Target: volume per atom of Pd4SiGe3 (Pm) equal to 14.0 Å³, tolerance 0.1 Å³. Variable: pressure. Method: PBEsol. Program: GPAW 26.7.0. Runs are available only at the following settings: 0, 5, 10 and 20 GPa.

Run 1, at 10 GPa: 14.7 Å³. As pressure lowers the volume per atom, a value that is too high indicates on which side to continue. The next run uses 20 GPa and yields 14.0 Å³. The tolerance is met. No further runs are made.